Find the pressure for which the volume per atom of TiAl (P4/mmm) equals 16.00 Å³, within 0.10 Å³. The calculations use PBE and run in the unnamed code. The runs can be done at -2, -1, 0, 1.8, 4.2, 9, 18, 30 and 45 GPa. No other settings are possible.

At 18 GPa, the first calculation gives 14.33 Å³.

The value so far is too low. We know that pressure lowers the volume per atom. So the next setting is 0 GPa, on the side this points to. It gives 16.24 Å³.

A linear estimate from the last two runs gives about 2.3 GPa. The nearest available setting is 1.8 GPa. There we get 15.99 Å³.

This value is close enough to the target of 16.00 Å³. The search stops here.